At what share of Au replaced by Pt does the lattice parameter a of RbAu (CsCl type) reach 3.9695 Å, within 0.0030 Å? Calculations with PBEsol in GPAW are used to answer this. Calculations are available at the following settings only: 0, 6.25, 12.5 and 25 %.

The first calculation, at 6.25 %, yields 4.0140 Å. The value exceeds the target. As one run does not reveal the direction, 12.5 % is tried next, giving 4.0025 Å. A linear estimate from the last two results places the target near 30.4 %. The closest setting that can be used is 25 %, which yields 3.9697 Å. The result meets the target within the tolerance, and the search stops here, after three runs.